## Looking through crystals that contain indium for a wanted volume per atom

Candidates: 12 crystals that contain indium. Wanted: a volume per atom of 12.763 Å³, allowing 0.700 Å³. Each is calculated in turn with LDA in CP2K. Before starting, the mean atomic mass of each crystal is available, as follows.

| candidate | structure | mean atomic mass (u) |
|---|---|---|
| AlIn3P4 | I-43m | 61.9 |
| InSe | Pnma | 96.9 |
| Sc3Ga2InN6 | P3m1 | 39.4 |
| Y2GaInSe6 | P-6m2 | 83.6 |
| InBSb2 | P3m1 | 92.3 |
| Sc2InBiTe6 | Pm | 117.9 |
| AlInSbN | Cm | 69.4 |
| In6As4PN | Pm | 86.1 |
| AlGaInSb3 | Cm | 96.1 |
| In2CuBiSe2 | I-4m2 | 110.0 |
| ScInSi2O7 | C2 | 29.8 |
| Al5InSb5As | Pm | 77.8 |

For crystals that contain indium, a higher mean atomic mass has mostly gone with a larger volume per atom in earlier results. This guides the choice here. First candidate: Al5InSb5As, volume per atom 28.155 Å³. Going to a lower mean atomic mass because the value is too high: ScInSi2O7, mean atomic mass 29.8 u, result 11.457 Å³. The last two results, joined by a straight line, meet the target at a mean atomic mass of about 33.6 u. Of the remaining crystals, Sc3Ga2InN6 (39.4 u) is closest. It gives 13.148 Å³. This crystal meets the target of 12.763 Å³. Search ended after three runs.